At which biaxial strain in the (11-20) plane does the mean nearest-neighbour distance of Ge (R-3) reach 2.504 Å, within 0.001 Å? PET-OMat-S calculations in UPET 0.3.1 are used to find out. Runs are available only at -2.25, -1.5, -0.75 and 0 %.

At 0 %, the starting point, the result is 2.508 Å.

The result so far is too high. Since stretching a crystal usually moves its atoms apart, the next run uses −0.75 %, which gives 2.502 Å. The available settings do not reach 2.504 Å within the tolerance. It lies between the results for −0.75 % and 0 %, which are neighbours. −0.75 % is nearest, with 2.502 Å. By linear interpolation, the target corresponds to about −0.50 %.